# Adjustment of strain along [001] under uniaxial stress to obtain a given uniaxial stress in Pb2SeS (P4/mmm)

At which strain along [001] under uniaxial stress does the uniaxial stress of Pb2SeS (P4/mmm) come to -3.0 GPa, within a tolerance of 0.3 GPa? This is established through calculations with PBEsol using VASP. Calculations can be performed only at the following settings: -2, -1, +1 and +2 %.

A first calculation is carried out at +2 % and returns 2.4 GPa. It is known that more stretching needs more tensile stress. As the value at this stage is too high, the search proceeds to +1 %, which gives 1.3 GPa.

Drawing a straight line through the two most recent runs gives an estimate of about -2.9 %. Of the available settings, -2 % lies nearest, and the run there gives -3.2 GPa. This value lies within the tolerance, and the search concludes.

The runs described above are listed in the following table in the order in which they were carried out.

```
strain (%),uniaxial stress (GPa)
2,2.4
1,1.3
-2,-3.2
```